The aim is a band gap of 1.15 eV for Ga3InSe2S2 (P3m1), with a tolerance of 0.03 eV. The required biaxial strain in the (0001) plane is located by a series of r2SCAN+D4 calculations in VASP. The calculations were carried out on structures that had already been relaxed with PBE+D3(BJ). The settings considered here are restricted to 0, +1, +2 and +3 %.

At 0 %, a value of 1.38 eV is obtained.

The first calculation used the setting at one end of the range and gave a value above the target. The search was accordingly restricted to the remaining side, where +2 % yielded 0.94 eV.

A linear estimate from the last two runs places the target near +1.0 %. The closest setting available is +1 %, and it yields 1.16 eV.

The target is thus reached within the tolerance, and the search was completed after three runs.